Crystals with the rock-salt structure: picking one by its minimum direct gap

We have 13 crystals with the rock-salt structure and want one whose minimum direct gap is 8.249 eV, give or take 0.200 eV. We calculate the minimum direct gap for one candidate after another with PBE0 in PySCF. Before these calculations, we relax the crystal structures with a different method, PBE. We start with what we have, the mean atomic mass of every candidate:

```
candidate,mean atomic mass (u)
SrS,59.84
CdS,72.23
CsBr,106.41
AgI,117.39
AgBr,93.89
KCl,37.27
RbBr,82.69
CaS,36.07
CsCl,84.18
KBr,59.50
GeTe,100.11
NaCl,29.22
RbF,52.23
```

Among crystals with the rock-salt structure, a higher mean atomic mass mostly goes with a smaller minimum direct gap, judging by earlier results. That guides our choice here.

We try AgI first and find 3.867 eV.

That is too low, so we pick a crystal with a lower mean atomic mass: RbF, at 52.23 u, which gives 8.261 eV.

Here we find it: this is the crystal we are after.